For LiAsO3 (R-3), the biaxial strain in the (0001) plane was sought at which the minimum direct gap equalled 2.94 eV to within 0.03 eV. The minimum direct gap was calculated with PBEsol using SIESTA 5.4.2. No settings other than -1.6, -0.8, 0, +0.8 and +1.6 % could be used for the runs.

The initial setting was 0 %, for which 3.32 eV was obtained. The value was above the target. To establish the direction of change, a second run was made at +1.6 %, and it gave 2.95 eV. The value was within the tolerance, so the search concluded after two runs.